In this part we want to find the biaxial strain in the (10-10) plane at which the volume per atom of ScInO3 (R3c) reaches 12.162 Å³, within 0.010 Å³. To answer this we ran calculations with r2SCAN in the unnamed plane-wave code. Only the settings -1, -0.5, 0, +0.5 and +1 % were possible for the runs.

The first run, at 0 %, gives 12.228 Å³.
Our current value is too high. From physics we expect that stretching a crystal usually gives it more volume. Following that, we chose -0.5 %, and it gave 12.161 Å³.
This is close enough to 12.162 Å³, and we are done after two runs.
If we interpolate between our runs, the value would be exactly 12.162 Å³ at roughly -0.493 %.